Picking one of the crystals with the rock-salt structure by its density

Among 11 crystals with the rock-salt structure, we looked for one with a density of 6.75 g/cm³, within 0.30 g/cm³. The density was calculated with PBEsol+D4 in VASP, candidate by candidate. The table below lists the known mean atomic mass of each candidate.

```
candidate  mean atomic mass (u)
NbSi                         60
InTe                        121
KF                           29
CaO                          28
WGe                         128
BiTe                        168
HgTe                        164
ZrC                          52
NaI                          75
MgO                          20
AlN                          20
```

We relied on a trend seen in crystals with the rock-salt structure. Where the mean atomic mass was higher, the density was mostly higher too. The next candidate was picked on that basis.

The search began with CaO, which gave 3.46 g/cm³.

This was too low. We picked NaI, with a higher mean atomic mass of 75 u. The result was 3.88 g/cm³.

The result was below the target. We chose InTe, whose mean atomic mass was higher at 121 u. It gave 7.04 g/cm³.

This crystal met the target of 6.75 g/cm³. The search ended.